Tuning the lattice parameter c of Ga3InSeS3 (P3m1) by share of Se replaced by Te

I want to know at what share of Se replaced by Te the lattice parameter c of Ga3InSeS3 (P3m1) comes to 16.238 Å, within 0.010 Å, and I determine this from MACE-MPA-0+D3(BJ) calculations run in MACE 0.3.16. The settings open to me are 0, 33.3, 66.7 and 100 %. Nothing in between can be run.

Starting point: 66.7 %, with a result of 16.271 Å.
The result lies above the target. To see which way the value moves, I made a second run at 100 %. It comes out at 16.335 Å.
Moving that way took the result further from the target. At 33.3 %, on the other side, I get 16.202 Å.
I found no setting that works. 33.3 % and 66.7 % are adjacent settings whose results bracket 16.238 Å, yet both miss it by more than the tolerance. The nearer one is 66.7 %, at 16.271 Å. Linear interpolation puts the target at roughly 51 %.